At which biaxial strain in the (0001) plane does the density of MoTe2 (P6_3/mmc) reach 7.777 g/cm³, within 0.020 g/cm³? To answer this, we ran rev-vdW-DF2 calculations in VASP. The available runs cover -2, -1, 0, +1 and +2 %, and nothing in between or beyond.

At 0 %, the first result is 7.667 g/cm³. So far the result is too low. We know that stretching a crystal usually lowers its density, so the search moves to -2 %. That run gives 7.899 g/cm³. Drawing a straight line through the last two results puts the target near -0.9 %. The nearest setting we can use is -1 %, with a result of 7.782 g/cm³. That counts as a match for the target, and the search ends here after three runs.